This search goes through 13 crystals with the Heusler structure to find one with a transverse speed of sound of 3.5 km/s, within 0.1 km/s. The transverse speed of sound is calculated for one candidate at a time, using PET-OMat-S in UPET 0.3.1. The table below lists the volume per atom for each candidate, as found in earlier calculations.

| candidate | volume per atom (Å³) |
|---|---|
| CuRh2Sn | 14.98 |
| Ac2ZnPb | 33.47 |
| TiAl2Ag | 16.38 |
| NbV2W | 15.25 |
| Ta2OsW | 16.58 |
| ScInCu2 | 16.45 |
| Ac2ZnGe | 29.54 |
| Li2TlPb | 21.91 |
| TaNbMo2 | 16.90 |
| Ac2ZnHg | 31.72 |
| TiMnCo2 | 12.50 |
| Ac2ZnSn | 32.34 |
| ScInNi2 | 15.41 |

In earlier results for crystals with the Heusler structure, the crystals with a lower transverse speed of sound were mostly the ones with a larger volume per atom, so we use the volume per atom to guide the search.

We start with NbV2W, which gives 1.5 km/s.

To bring the value up, we choose a crystal with a smaller volume per atom, namely TiMnCo2 (12.50 Å³). The result is 3.4 km/s.

This crystal meets the target of 3.5 km/s within the tolerance, and the search ends.